**Finding the pressure that gives Ge2Sn4Te3Se3 (P2/m) the density we want**

We want the pressure at which the density of Ge2Sn4Te3Se3 (P2/m) reaches 6.310 g/cm³, within 0.020 g/cm³, and we find it with PET-OMat-S calculations in UPET 0.3.1. The runs are limited to 0, 1, 2 and 4 GPa, and nothing in between.

At 1 GPa, our first calculation gives 6.184 g/cm³. Right now we are too low. Here the physics helps: pressure raises the density. That points us to 2 GPa, which gives 6.306 g/cm³. We are within the tolerance now, so we can stop. In total it takes two runs.